For ZnSe (P4/nmm), the biaxial strain in the (001) plane giving a strain normal to the plane of −5.592 % (within 0.500 %) is determined by a series of PBE+D3(BJ) runs in the unnamed code. No settings other than -3, -1.5, +1.5 and +3 % were considered in the runs.

A first run at −1.5 % gives 2.392 %. The result is too high, and a crystal that is stretched in a plane usually gets thinner across it. The next setting is therefore +3 %, for which −5.245 % is obtained. The target is thus met within the tolerance after two runs.